Among 15 crystals that contain tantalum, the aim was to find one with a formation energy of -0.908 eV/atom, within 0.100 eV/atom. Each candidate was calculated separately with rSCAN in VASP. Before the search, the mean nearest-neighbour distance of each candidate was collected from earlier calculations:

| candidate | structure | mean nearest-neighbour distance (Å) |
|---|---|---|
| MgTa2O6 | C2/m | 1.8822 |
| HfTa | P-3m1 | 3.0237 |
| Ta2NbP3 | P-3m1 | 2.5164 |
| TaGe2B | P3m1 | 2.2727 |
| Ta6AlSb | Pm-3 | 2.6706 |
| LiTaNbAgO6 | R3 | 1.9854 |
| Ta4Fe4Bi3Sb | P-43m | 2.5908 |
| NaTaN2 | R-3m | 2.2020 |
| Ta3Si5C8 | P-4 | 1.9276 |
| TaWSb2 | P-6m2 | 2.7475 |
| TaW2N3 | R32 | 2.1959 |
| TiTa2W | Heusler | 2.8053 |
| MgTaVO6 | Cm | 1.8133 |
| ZrTaC2 | P4/mmm | 2.2760 |
| TaAl10W | P312 | 2.7466 |

Earlier results for crystals that contain tantalum showed that those with a larger mean nearest-neighbour distance mostly had a higher formation energy, and this was used to guide the choice of candidates.

First, MgTaVO6 was calculated, giving a formation energy of -2.887 eV/atom. Since the result was below the target, I moved to a larger mean nearest-neighbour distance and took Ta4Fe4Bi3Sb (2.5908 Å). This gave 0.139 eV/atom. From a straight line through the last two results, the target corresponded to a mean nearest-neighbour distance of about 2.3218 Å. Among the candidates left, ZrTaC2 was nearest at 2.2760 Å. Its result was -0.912 eV/atom. The result was within the tolerance, so this crystal was the one looked for.